Using GFN1-xTB in tblite 0.8.0, we searched for the biaxial strain in the (001) plane giving a mean nearest-neighbour distance of 1.990 Å for GeC (zinc blende), to within 0.002 Å. The search was limited to the settings for which runs were possible, namely -2, -1, 0, +1 and +2 %.

The first run, at −1 %, gave 1.998 Å.

So far the value had been too high. As stretching a crystal usually moves its atoms apart, the search continued at −2 %, where the result was 1.990 Å. The value was within the tolerance, which ended the search.